At what thickness of a film with (100) faces does the work function of IrMo (Pmma) come to 4.971 eV, within 0.007 eV? This is settled by calculations with PBE in CP2K. Runs could be performed at 6.7, 8.9, 11.1 and 13.4 Å and at no other settings.

The first run, at 11.1 Å, gives 4.943 eV.

The value falls short of the target, and the way to go is not yet known. A run at 8.9 Å gives 4.970 eV. The result meets the target of 4.971 eV within the tolerance, so the search stops here.